# Selecting films with (001) faces that contain oxygen by their ionisation energy: a worked example

This search goes through 12 films with (001) faces that contain oxygen to find one with an ionisation energy of 5.693 eV, within 0.100 eV. Candidates are calculated one by one with PBEsol, using GPAW 26.7.0. Before choosing, we collect what is already known. Earlier calculations provide the mean nearest-neighbour distance for each candidate:

```
candidate,crystal structure,film,mean nearest-neighbour distance (Å)
ZrTiO4(001),I4_1/a,5.2 Å,1.8805
Sn3Se2O4(001),–,"8 Å, Se at the surface",2.1582
ZrO2(001),rutile,6.5 Å,1.9411
HfO2(001),rutile,6.4 Å,1.9543
CaMoO4(001),I4_1/a,8.5 Å,1.8654
Hf3Ta2O10(001),–,"8 Å, Ta at the surface",1.9521
TaAlO4(001),P2/c,7.3 Å,1.8683
TiO2(001),Pnma,9.0 Å,1.8413
SiO2(001),P4_32_12,4.6 Å,1.5841
LaTaO4(001),P2_1/c,11.5 Å,1.9895
Mg2ZnO3(001),I4/mmm,6.3 Å,2.0943
HfGeO4(001),P2/c,7.4 Å,1.9162
```

Earlier results for films with (001) faces that contain oxygen show that those with a larger mean nearest-neighbour distance mostly have a lower ionisation energy. This rule guides the choice of the next candidate. The first candidate is SiO2(001). Its ionisation energy comes out as 6.617 eV. To lower the result, we choose a larger mean nearest-neighbour distance. The candidate TiO2(001) (1.8413 Å) gives 6.651 eV. Against the expected tendency, TiO2(001) moved the result away from the target. The mean nearest-neighbour distance alone does not determine the outcome. The search goes on. To lower the result, we choose a larger mean nearest-neighbour distance. The candidate HfO2(001) (1.9543 Å) gives 6.509 eV. This is too high, so the next candidate should have a larger mean nearest-neighbour distance. We take Mg2ZnO3(001), whose mean nearest-neighbour distance is 2.0943 Å. It gives 4.561 eV. Linear estimate: a mean nearest-neighbour distance of about 2.0129 Å. Nearest candidate left: LaTaO4(001), with 1.9895 Å. Result: 5.700 eV. This result is within the tolerance, so this is the crystal being sought.